Using PBEsol in VASP, we look for the biaxial strain in the (001) plane at which CoSb2 (P2_1/c) has a density of 8.33 g/cm³, give or take 0.02 g/cm³. Calculations are available only at the following settings: 0, +1, +2 and +3 %.

At 0 %, the first calculation gives 8.56 g/cm³.

So far the result is too high, and stretching a crystal usually lowers its density. The search therefore moves to +1 %, on the side that corrects this, and obtains 8.45 g/cm³.

A straight line through the last two runs reaches the target at about +2.1 %. The nearest setting available is +2 %, which gives 8.34 g/cm³.

Since this is close enough to 8.33 g/cm³, within the tolerance, no further runs are needed. The search took three runs in total.

Here is the full list of runs, kept in the same order as they were made.

\begin{tabular}{lr}
\hline
strain (\%) & density (g/cm³) \\
\hline
0 & 8.56 \\
1 & 8.45 \\
2 & 8.34 \\
\hline
\end{tabular}